There are 12 candidates, all single layers. The goal is an ionisation energy of 7.5 eV, with a tolerance of 0.1 eV. Calculations use HSEsol in VASP, one crystal at a time. Before these calculations, each structure was relaxed with rev-vdW-DF2. Known values of the band gap, from earlier calculations, are as follows:

```
candidate,band gap (eV)
ZrSnS4,1.013
PbSe,1.762
BP,1.343
CrBr3,3.018
PbSb2Te4,1.089
BAs,1.180
CoCl2,3.818
Si3H,1.470
ScFeCl6,3.071
SnSe,1.351
MnCl2,4.492
MgIn2Se4,1.569
```

For single layers, band gap and ionisation energy tend to rise together. Earlier results show a larger band gap mostly paired with a higher ionisation energy. This steers the choice.

The first candidate is BP. Its ionisation energy comes out at 5.4 eV. That is too low. The next candidate has a larger band gap: ScFeCl6, at 3.071 eV. It gives 8.8 eV. Too high. PbSe, with a smaller band gap of 1.762 eV, comes next. It yields 4.9 eV. Fitting a straight line to the last two points gives a band gap of about 2.635 eV. CrBr3, at 3.018 eV, is the nearest match left. It yields 7.5 eV. This is the crystal sought. The search ends.